Search among crystals that contain oxygen for a target effective hole mass

The question was which of 15 crystals that contain oxygen had an effective hole mass of 2.03 mₑ, within 0.07 mₑ. It was answered by AM05 calculations in SIESTA 5.4.2, one candidate after another. Relaxed structures were taken from prior PBEsol calculations. Values of the band gap were available from earlier calculations for all candidates. They are collected in the table below.

```
candidate      structure  band gap (eV)
BaZr2PbO6           Amm2          3.314
TiSnPb2O6         P4/mmm          1.827
LuV2BiO8             I-4          2.345
ZrTiPb2O6         P4/mmm          1.656
Sr3Zr2SnO9        P4/mmm          2.802
SrSn2PbO6          I-42m          1.365
HfSiO4                P2          4.796
ZrHfSn2Pb4O12       Amm2          2.231
YAuO2           P6_3/mmc          2.753
LaYO3              P-3m1          3.936
ZrTiPb2O6            R3m          2.569
TaInO4              P2/c          3.528
TiSn2Pb3O9            Pm          1.496
Li2TaNbO6            R-3          2.741
LiNbO3               R3c          3.382
```

The choice of the next candidate was guided by earlier results for crystals that contain oxygen: in these, a larger band gap was mostly found together with a larger effective hole mass.

The first calculation, for TiSn2Pb3O9, gave an effective hole mass of 0.84 mₑ.

Being too low, this pointed to a crystal with a larger band gap. The choice was ZrHfSn2Pb4O12, with 2.231 eV, and it gave 0.65 mₑ.

Against expectation from the band gap, the result for ZrHfSn2Pb4O12 moved away from the target. The search continued with other candidates. Since the value was too low, Sr3Zr2SnO9 was calculated next, as its band gap of 2.802 eV was larger. The result was 1.44 mₑ.

A linear estimate from the last two results placed the target near a band gap of 3.228 eV. The closest remaining candidate was BaZr2PbO6, at 3.314 eV, which gave 1.59 mₑ.

The value fell short of the target, so the search moved to a larger band gap, taking TaInO4 (3.528 eV). It gave 2.00 mₑ.

With this, the crystal matching 2.03 mₑ had been found, after five runs.